The pressure at which the Young's modulus of Rh (fcc) equals 519.88 GPa, to within 5.00 GPa, is found by calculations in Quantum ESPRESSO with PBEsol. The calculations are restricted to the settings 0, 5, 10, 15 and 20 GPa.

At 0 GPa, the first run yields 439.10 GPa.

The first run used a setting at one end of the range, and its value was too low. Only settings on one side remain, so the next run uses 5 GPa. It gives 466.39 GPa.

The linear estimate from the last two runs is about 14.8 GPa. The next run is at the nearest setting, 15 GPa, and gives 518.28 GPa.

This meets the target 519.88 GPa within the tolerance. The search ends, having taken three runs.

The complete sequence of runs is given in the following table.

```
pressure (GPa),Young's modulus (GPa)
0,439.10
5,466.39
15,518.28
```